This search looks for the biaxial strain in the (0001) plane that gives SnPbO2 (R3m) a strain normal to the plane of -1.8 % ± 0.4 %. The runs are made with PBE in VASP. Runs are possible only at -3, -1.5, +1.5 and +3 %.

The search starts at +3 %. The result is -3.7 %.

So far the value is too low. It is known that a crystal that is stretched in a plane usually gets thinner across it. This points to +1.5 % as the next setting. The result is -1.8 %. This is within the tolerance of the target. The search ends with two runs in total.